Our question concerns ScTaO4 (Pnc2): which strain along [001] under uniaxial stress yields a transverse strain of -0.223 % within 0.050 %? We proceed by running PBEsol calculations in the unnamed code. Calculations are available only at -1.6, -0.8, +0.8 and +1.6 %, so the answer has to be one of these settings.

A first calculation at -1.6 % yields 0.464 %. At present the result is too high. We know that a crystal that is stretched in one direction usually shrinks across it, and this points towards +0.8 %. That setting gives -0.239 %. The result is therefore acceptable and no further runs are needed. For the record, interpolating between the runs gives about +0.745 % as the setting for exactly -0.223 %.